For Li2TaNbO6 (R3), an in-plane stress of 2.4 GPa is wanted, within 0.5 GPa. The biaxial strain in the (0001) plane that gives it is found from PBEsol calculations in VASP. Only the settings -2, -1, +1 and +2 % are available for runs.

At +2 %, a first value of 4.2 GPa is obtained. The present value is too high. The side to search is set by a known relation: more stretching needs more tensile stress. Accordingly -1 % is used. It yields -2.4 GPa. The target is placed at about +1.2 % by a straight line through the last two runs. The run at +1 %, the nearest setting, gives 2.2 GPa. The target of 2.4 GPa is therefore reached within the tolerance. The search stops here.